At what pressure does the band gap of CaMgC2O6 (R-3) reach 5.21 eV, to within 0.01 eV? This question is addressed here by calculations with PBE in Quantum ESPRESSO 7.5. The set of settings at which calculations were possible is limited to 0, 4, 8 and 12 GPa.

The first calculation, at 4 GPa, gives 5.13 eV. This falls below the target. A second calculation, at 12 GPa, is needed to determine the direction of change, and it gives 5.20 eV. Since this agrees with the target of 5.21 eV to within the tolerance, the search concludes after two runs.